A crystal with a chosen electronic permittivity among crystals that contain calcium

This entry searches 12 crystals that contain calcium for an electronic permittivity of 2.60 within 0.20, calculating one candidate at a time by PBEsol in Quantum ESPRESSO.

The following table collects the minimum direct gaps of the candidates, taken from earlier calculations.

```
candidate                  minimum direct gap (eV)
Na2CaOF2 (P4/mmm)                             2.21
Ca3CdO4 (Cmmm)                                2.88
CaBr2 (Pnnm)                                  4.50
Ca4Te3Se (Pm-3m)                              1.42
CaMg2Sb2 (P-3m1)                              1.38
SrCa2F6 (P-3m1)                               7.20
CaHF (half-Heusler)                           4.96
Ca3SeS2 (P-3m1)                               2.72
CaBe2N2 (P-3m1)                               2.86
CaZrO3 (cubic perovskite)                     3.58
CaC2 (I4/mmm)                                 2.15
Ca3PbF8 (Pm-3m)                               5.56
```

For crystals that contain calcium, earlier results show that a lower electronic permittivity mostly comes with a larger minimum direct gap. This guides my choice among the candidates.

The first candidate is CaBe2N2, and its electronic permittivity comes out as 5.73. Since the result lies above the target, I choose a candidate with a larger minimum direct gap. It is CaHF (4.96 eV), and the result is 2.93. From the last two results, a straight line points to a minimum direct gap of about 5.21 eV. I take Ca3PbF8, whose minimum direct gap of 5.56 eV is the closest remaining, and get 2.60. This crystal meets the target of 2.60, so the search ends here.